## Selecting from crystals that contain titanium by formation energy

Calculations with PBE in the unnamed plane-wave code are used to search 12 crystals that contain titanium. The target is a formation energy of −0.66 eV/atom, with a tolerance of 0.10 eV/atom. One candidate is calculated at a time. The volume per atom of each candidate is known from earlier calculations. The values are listed below.

\begin{tabular}{lr}
\hline
candidate & volume per atom (Å³) \\
\hline
Hf2TiWC4 (C2/m) & 11.34 \\
TiVW2 (P2/m) & 15.50 \\
HfTi5N6 (P-31m) & 10.35 \\
Ti3Ni4 (R-3) & 13.20 \\
Ti2TaNbMo4 (P2/m) & 16.43 \\
BaSrTiPbO6 (Pmm2) & 14.69 \\
Zr2TiO6 (P-3m1) & 10.59 \\
TiTaO4 (I-4m2) & 12.69 \\
TiGa5Co (P4/mmm) & 15.46 \\
BaSrTiRuO6 (P4/nmm) & 12.63 \\
La2TiCoO6 (Fm-3m) & 12.17 \\
Ti3CoPd2Ge3 (Amm2) & 15.17 \\
\hline
\end{tabular}

Earlier results for crystals that contain titanium show a pattern. Those with a larger volume per atom mostly have a higher formation energy. This guides the choice of candidates.

The starting candidate is TiVW2. The value obtained is −0.03 eV/atom.

This is too high. The next candidate should have a smaller volume per atom. We take Ti3CoPd2Ge3, with a volume per atom of 15.17 Å³. It gives −0.64 eV/atom.

The search is complete after two runs. This is the crystal sought.